Screening crystals of space group P4_2/mnm for a target volume per atom

Here we search among crystals. There are 10 crystals of space group P4_2/mnm to choose from. We want a volume per atom of 11.9 Å³ (within 0.3 Å³). Each calculation uses the unnamed code with PBEsol and covers one candidate. We already know the mean atomic mass for every candidate. Here it is:

```
candidate  mean atomic mass (u)
LuCo4P2                    67.5
CdSe                       95.7
Ga3Os                      99.8
ZrNi4As2                   68.0
V2WO6                      42.4
V8N                        46.8
TiO2                       26.6
MnF2                       31.0
ZnO                        40.7
Ga3Fe                      66.3
```

Among crystals of space group P4_2/mnm, a higher mean atomic mass mostly goes with a larger volume per atom. This guides our choice. We begin with Ga3Os. Its calculated volume per atom is 17.7 Å³. Too high, so the next pick has a lower mean atomic mass. That is LuCo4P2, at 67.5 u, and it comes out at 11.8 Å³. This crystal meets the target, 11.9 Å³, and we stop after two runs.